## Solving for the biaxial strain in the (001) plane at which InAgW2O8 (P2/c) reaches a target band gap

At which biaxial strain in the (001) plane does the band gap of InAgW2O8 (P2/c) come to 2.06 eV, within 0.01 eV? We answer this with r2SCAN calculations in VASP 6.6.1. The search is limited to the settings -2.4, -1.6, -0.8 and 0 %.

At 0 %, the first run yields 2.26 eV. An extreme setting was tried first. The value there is too high. Only one direction is left open. Setting -0.8 % is run next. It yields 2.20 eV. The linear estimate from the last two runs is about -2.67 %. We run the nearest setting, -2.4 %. The result is 2.06 eV. That lies within the tolerance. The search took three runs.